We have 14 crystals that contain niobium and want the one whose formation energy is -1.2737 eV/atom, give or take 0.1000 eV/atom. Each candidate is calculated separately with BLYP in SIESTA. The mean atomic mass of each candidate, known in advance, is listed here.

```
candidate   structure  mean atomic mass (u)
ZrNbW2C4         C2/m                  75.0
Zr4HfNbN6          Cm                  60.0
NbMo             Cmmm                  94.4
KNaTaNbO6          R3                  43.2
NaLiNb2O6          R3                  31.2
Ca2NbSbO6      P4/mmm                  39.1
Ta2Nb3VN6          P3                  64.6
NbW              Cmmm                 138.4
TaNb3O10           Pm                  44.3
HfNb2Pb3O9       Cmmm                  75.3
TaNb4VN6          P-6                  57.3
Ba2NbSnO6      P4/mmm                  58.2
NbMo3C2N2          Pm                  54.1
Ca2NbBiO6      P4/mmm                  47.8
```

What helps in picking candidates is that, for crystals that contain niobium, earlier results mostly pair a higher mean atomic mass with a higher formation energy. For NaLiNb2O6, the first one tried, the formation energy is -2.8135 eV/atom. That is too low, so the next candidate should have a higher mean atomic mass: ZrNbW2C4, with 75.0 u. It gives -0.4239 eV/atom. Fitting a straight line to the last two results gives a mean atomic mass of about 59.4 u. The remaining candidate closest to that is Zr4HfNbN6 (60.0 u), and it comes out at -1.7819 eV/atom. A straight line through the last two results puts the target at a mean atomic mass of about 65.6 u. Of the remaining candidates, Ta2Nb3VN6 comes nearest (64.6 u), and it gives -1.2797 eV/atom. So this crystal is the one, found after four runs.